**Dependence of the electron affinity of SnS2 (single layer) on biaxial strain in its plane**

The question addressed here is at which biaxial strain in its plane the electron affinity of SnS2 (single layer) reaches 5.244 eV, within 0.007 eV. It is answered by PBEsol calculations in VASP 6.6.1. The available runs are restricted to 0, +0.75, +1.5 and +3 %, and no intermediate settings can be computed.

The search begins at +3 %, where the value is 5.350 eV.

The search began at an extreme of the available settings. The value obtained there was too high, which leaves only settings on one side. Of these, +0.75 % is taken next and gives 5.244 eV. With this result inside the tolerance, the search ends.